The question is at which share of Zr replaced by Ti the band gap of ZrSeS (P6_3mc) reaches 0.51 eV, within 0.05 eV. We answer it with r2SCAN+D3(BJ) calculations in the unnamed code. Runs exist for 0, 25, 50 and 100 %. Those are the only settings we can pick from.

We start at 50 % and get 0.28 eV.

That's too low, but one run doesn't tell us which way to go, so we try 25 % next. It gives 0.51 eV. This result is within the tolerance, which ends the search.